The question here is which of 12 crystals that contain tellurium has a transverse speed of sound of 1.798 km/s to within 0.030 km/s. We calculate the transverse speed of sound candidate by candidate with PET-OMat-S, using UPET. We start from the volume per atom values of the candidates, which earlier calculations have already provided.

| candidate | volume per atom (Å³) |
|---|---|
| Cd4Te3S (P-43m) | 33.6 |
| Cd6Te3Se2S (P3m1) | 32.4 |
| RbBiTe2 (R-3m) | 40.0 |
| Ge6Te5Se (Cm) | 27.7 |
| Ta2GeTe (Imm2) | 19.7 |
| Zn2SnTe2Se (P-3m1) | 25.0 |
| Be6TeSe5 (Cm) | 18.2 |
| BeCd4Te4Se (R3m) | 32.2 |
| Cd5Te3SeS (Pm) | 32.9 |
| Zn3Cd3TeS5 (P3m1) | 24.5 |
| Pb4TeSe2S (Pmmm) | 30.6 |
| Be3Cd3TeS5 (P3m1) | 21.3 |

Earlier work on crystals that contain tellurium shows that their volume per atom and transverse speed of sound mostly move in opposite directions: a larger volume per atom tends to mean a lower transverse speed of sound. This informs our choice.

First in line is Cd4Te3S. Its transverse speed of sound is 1.565 km/s. The value lies below the target, so we move to Pb4TeSe2S, whose smaller volume per atom of 30.6 Å³ should help. It gives 1.667 km/s. A straight line through the last two results puts the target at a volume per atom of about 26.7 Å³. Of the candidates left, Ge6Te5Se comes nearest, with 27.7 Å³, and it gives 1.810 km/s. That result lies within the tolerance, which makes this crystal the one sought. The search took three runs in total.